Setting the density of Na (bcc) through the pressure

The pressure is sought at which the density of Na (bcc) reaches 1.393 g/cm³, within 0.030 g/cm³. This is answered by calculations with PET-OMat-S in UPET 0.3.1. Only the settings 0, 2, 4 and 8 GPa are available for runs.

A first run at 8 GPa gives 1.614 g/cm³. The present value is too high. The side to search is set by a known relation: pressure raises the density. Accordingly 4 GPa is used. It yields 1.390 g/cm³. The tolerance is met, so no further runs are needed.